## Crystals that contain silicon with a target band gap: a computational search

The aim is to find, among 12 crystals that contain silicon, a crystal whose band gap equals 5.6 eV to within 0.2 eV. Candidates are evaluated successively by HSE06 calculations with VASP. Prior to these calculations, all structures had been relaxed using PBEsol.

For every candidate, the mean atomic mass is available beforehand and is summarized in the table.

```
candidate	structure	mean atomic mass (u)
SiSnS4	C2	45.84
Sc2TiSiO7	Cm	25.26
HfSi5N8	F-43m	30.78
SiGe2SnO8	P1	35.00
HfSiGe2O8	P3m1	39.99
CdSiAs2	I-42d	72.58
TiSi2O6	C2	22.23
CuAgSi4Sb6	Cm	84.53
ZrSi2C3	P6_3mc	30.57
Si3GeC4	P3m1	25.62
SiAs2O7	P2_1/c	28.99
Si3N4	I-43d	20.04
```

As earlier results for crystals that contain silicon show, candidates whose mean atomic mass is higher usually have a band gap that is smaller. The search is steered by this trend. For the first candidate, Si3GeC4, the calculation yields 2.9 eV. This result is too low, so a crystal with a lower mean atomic mass is chosen next: Si3N4, with a mean atomic mass of 20.04 u. It gives 5.5 eV. The target is reached by Si3N4, which gives 5.5 eV, after two runs in total.